Aim: to find which of 14 crystals that contain chromium has a degree of spin polarisation near the Fermi level of 34 %, within 4 %. The degree of spin polarisation near the Fermi level is calculated with LDA in SIESTA 5.4.2, one candidate at a time. Geometries were taken from a prior relaxation with rev-vdW-DF2.

For each candidate the mean atomic mass is known in advance. The table gives these values.

| candidate | structure | mean atomic mass (u) |
|---|---|---|
| TaCrTe4 | P2/m | 123.89 |
| CrRuBr3Cl3 | R3 | 62.39 |
| Cr2SnPbO6 | P4mm | 52.59 |
| Cr2GePbO6 | P4mm | 47.98 |
| CrPI | P-6m2 | 69.96 |
| CrTl2Ni3Se4 | P-4m2 | 95.27 |
| Cr2SiPbO6 | P4mm | 43.53 |
| Zn3CrTl2Se4 | P-4m2 | 97.28 |
| CrSeS | P3m1 | 54.34 |
| CrPtS4 | P2/m | 62.55 |
| CrPtSe4 | P2/m | 93.83 |
| Cr2Ge2O5 | P-3m1 | 36.58 |
| CrS2 | CdI2 type | 38.71 |
| MnCrBr3Cl3 | R3 | 56.62 |

Within crystals that contain chromium, the mean atomic mass and the degree of spin polarisation near the Fermi level have so far tended to move in opposite directions, those with a higher mean atomic mass mostly having a lower degree of spin polarisation near the Fermi level. This informs the selection. First to be calculated is CrPI, with 61 %. The result exceeds the target. The next candidate therefore has a higher mean atomic mass: CrTl2Ni3Se4 (95.27 u), which gives 37 %. The result matches the target of 34 %, so this crystal is the one looked for, found after two runs.